Here is the question. At which biaxial strain in the (0001) plane does the mean nearest-neighbour distance of TiNb3Al2C2 (P3m1) reach 2.329 Å, within 0.001 Å? We answer it with PBEsol calculations in GPAW. There are runs at -1.2, 0, +1.2 and +2.4 %. Those are the only settings we can use.

First try: 0 %. That gives 2.322 Å. The value came out too low. What we know is that stretching a crystal usually moves its atoms apart. So +2.4 % is the sensible next step. It gives 2.337 Å. From a straight line through the last two runs, the target sits at roughly +1.1 %. Running at +1.2 %, the closest option, gives 2.329 Å. That is close enough to the target. The search took three runs.